# Search among crystals that contain bromine for a given effective hole mass

I want to find which of the 9 crystals that contain bromine reaches an effective hole mass of 0.37 mₑ, within 0.04 mₑ. To answer this I calculate one candidate at a time with PBEsol in VASP.

Earlier calculations give the band gap for each candidate, as follows.

```
candidate            band gap (eV)
Na2ZnBr4 (Pnma)               3.75
CsAg2Br3 (Cmcm)               2.09
Rb2Tl2BrCl5 (I4mm)            0.71
TlPbBrCl2 (Pmma)              1.95
Hg3PBrO4 (P2_13)              2.22
Cs2ZnPbBr6 (P4/mmm)           0.75
Al2PBr (Pmn2_1)               1.24
NaAg2IBr2 (P3m1)              1.24
Mg3Br4F2 (I4/mmm)             3.31
```

Earlier results for crystals that contain bromine show that those with a larger band gap mostly have a larger effective hole mass. I used this to guide the choice.

First run: Na2ZnBr4, giving 1.06 mₑ. That is too high, so the next candidate should have a smaller band gap. I chose Mg3Br4F2, whose band gap is 3.31 eV. It gives 1.33 mₑ. Contrary to the rule, Mg3Br4F2 ends up further from the target. Band gap does not decide everything, and the search goes on. Since the result is above the target, I picked a crystal with a smaller band gap: TlPbBrCl2, at 1.95 eV. It gives 0.38 mₑ. The result meets the target value 0.37 mₑ, so this is the crystal I was looking for.